This memo tracks a search: for GaIn2As3 (Cc), what share of In replaced by Al brings the density to 4.976 g/cm³ within 0.070 g/cm³? Each run uses PBEsol in VASP. The choice is restricted to the settings we can actually run, which are 0, 25, 50, 75 and 100 %.

The first run, at 100 %, gives 4.220 g/cm³. Too low at the very first setting, which was already at the edge of the range. So the search can only continue on one side, and 75 % is the next stop. It returns 4.594 g/cm³.

From the last two runs, a linear estimate lands at about 49 %. The closest setting we can use is 50 %. Result: 4.939 g/cm³. The search ends here, since this is within the tolerance. Total: three runs.